Determination of the share of Zn replaced by Mg at which Zn5CdTe6 (Cm) reaches a specified lattice parameter c

This entry records the search for the share of Zn replaced by Mg at which the lattice parameter c of Zn5CdTe6 (Cm) reaches 7.1221 Å, within 0.0200 Å. Each run is a PBEsol calculation performed in VASP 6.6.1. Calculations are available only at the following settings: 0, 20, 60, 80 and 100 %.

The initial setting is 60 %, and the corresponding result is 7.3144 Å. Being too high, this value calls for a second run, since the direction cannot be inferred from one point. At 100 % the result is 7.4360 Å. As the last step increased the distance from the target, the direction is reversed and a run at 20 % follows. It yields 7.2117 Å. Since the value approached the target without reaching it, the next setting, 0 %, lies further in the same direction. The result is 7.1252 Å. This is close enough to the target of 7.1221 Å to satisfy the tolerance. The search therefore ends, having required four runs.